**Dependence of the mean nearest-neighbour distance of Mg (hcp) on pressure**

Calculations with PBE in VASP 6.6.1 are used to identify the pressure that brings the mean nearest-neighbour distance of Mg (hcp) to 3.000 Å, within 0.008 Å. The set of permitted settings comprises 0, 2, 4, 6 and 8 GPa and nothing beyond these.

An initial calculation at 0 GPa yields 3.165 Å.

It is known that pressure usually brings the atoms closer together. As the value at this stage is too high, the search proceeds to 2 GPa, which gives 3.114 Å.

A straight line through the last two runs reaches the target at about 6.5 GPa. The nearest available setting is 6 GPa, which gives 3.034 Å.

The last two runs, joined by a straight line, indicate the target at roughly 7.7 GPa. The closest setting that can be used is 8 GPa, where the result is 3.002 Å.

The value falls within the accepted tolerance, which brings the search to an end after four runs.